### Tuning the band gap of Mg2Zn2CdO5 (R3m) by strain along [0001] under uniaxial stress

This entry tracks a search for the strain along [0001] under uniaxial stress that brings the band gap of Mg2Zn2CdO5 (R3m) to 0.617 eV, within 0.006 eV, using PBEsol calculations in VASP. Bear in mind that we can only look at -3, -1.5, 0, +1.5 and +3 %, since those are the settings for which runs can be done here.

Starting from 0 %, the first result is 0.594 eV. This falls short of the target, but a single run cannot tell which way to go. A second run at +3 % gives 0.519 eV. From the last two runs, a linear estimate places the target at about -0.9 %. At -1.5 %, the closest available setting, the result is 0.618 eV. This is within the tolerance of the target, so the search stops here after three runs.